# Finding the biaxial strain in the (10-10) plane at which PtS2 (CdI2 type) reaches the wanted maximum zone-centre phonon frequency without LO shift

The task is to find the biaxial strain in the (10-10) plane giving PtS2 (CdI2 type) a maximum zone-centre phonon frequency without LO shift of 315.52 cm⁻¹, to within 0.80 cm⁻¹. Runs are done with rVV10 in the unnamed code. At present, runs can be done only at -3, -1.5, 0, +1.5 and +3 %.

The first run, at -1.5 %, gives 323.18 cm⁻¹. Too high. One point gives no direction, so the second run is at 0 %, giving 318.95 cm⁻¹. A straight line through the last two results meets the target at about +1.2 %, so we run at the nearest available setting, +1.5 %, and get 315.11 cm⁻¹. This is within tolerance of the target, so the search ends.